Problem: at which strain along [001] under uniaxial stress does the transverse strain of Ni5Pt (Cmmm) reach -0.4 %, within 0.1 %? We answer this with MACE-MPA-0 calculations in MACE 0.3.16. Calculations are available only at the following settings: -2, -1, +1 and +2 %.

The first run, at -1 %, gives 0.4 %. So far the result is too high. We know that a crystal that is stretched in one direction usually shrinks across it. Following that, the next run uses +1 % and yields -0.4 %. This is within the tolerance, so the search ends.